The target is a band gap of 1.97 eV for Na2S (antifluorite), within 0.01 eV. The setting to vary is thickness of a film with (110) faces. Each run uses LDA in GPAW. The settings at which a calculation may be performed are restricted to 6.8, 11.3, 15.8 and 20.3 Å.

The first run is at 20.3 Å. It gives 2.24 eV. The first value was too high. It came from a setting at the end of the range. Every other setting lies on the same side. We try 11.3 Å and get 2.16 eV. The last step went the right way but not far enough. So the next run is further on, at 6.8 Å. It gives 1.97 eV. The value is close enough to the target. No further runs are needed.